**Determination of the biaxial strain in the (001) plane that sets the mean nearest-neighbour distance of LaNbSi2O8 (I-4m2)**

Target: a mean nearest-neighbour distance of 1.7597 Å for LaNbSi2O8 (I-4m2), within 0.0004 Å. Variable: biaxial strain in the (001) plane. Method: PET-OMat-S in UPET 0.3.1. For this search, runs are limited to 0, +0.75, +1.5 and +2.25 %.

The first run, at 0 %, gives 1.7561 Å.
With the result too low, the search turns to the side indicated by physics: stretching a crystal usually moves its atoms apart. Accordingly, +0.75 % is run next and returns 1.7594 Å.
The result matches 1.7597 Å within the tolerance. The search ends here.